**Selection by formation energy within crystals of space group Cm**

Among 12 crystals of space group Cm, a crystal is sought whose formation energy lies within 0.0400 eV/atom of -0.1680 eV/atom. The formation energy is obtained candidate by candidate from WC calculations in SIESTA.

The table below records the mean nearest-neighbour distance of the candidates, taken from earlier calculations.

```
candidate,mean nearest-neighbour distance (Å)
Li3AlGa2S5O,2.2691
GaCd2CuTe4,2.6632
ZrHfTi4N6,2.1068
GaCd2CuS4,2.3527
AlGa7As5P3,2.4092
Ge3TeSeS,2.6484
Ga6SbAs5,2.4775
Al3Ga2InAs5P,2.4535
Ga5InSb3P3,2.4798
Al2Ga3InAs5N,2.3169
GaAlN2,1.9097
GaCd2CuSe4,2.4863
```

For crystals of space group Cm, a larger mean nearest-neighbour distance has mostly been accompanied by a higher formation energy in earlier results. This relation is used to direct the search. The first candidate is Li3AlGa2S5O, whose formation energy comes out as -1.2514 eV/atom. Because the result is too low, a candidate with a larger mean nearest-neighbour distance followed, namely GaCd2CuTe4 with 2.6632 Å. The calculated value is -0.2066 eV/atom. As this agrees with the target of -0.1680 eV/atom, the crystal in question is the one sought, found after two runs.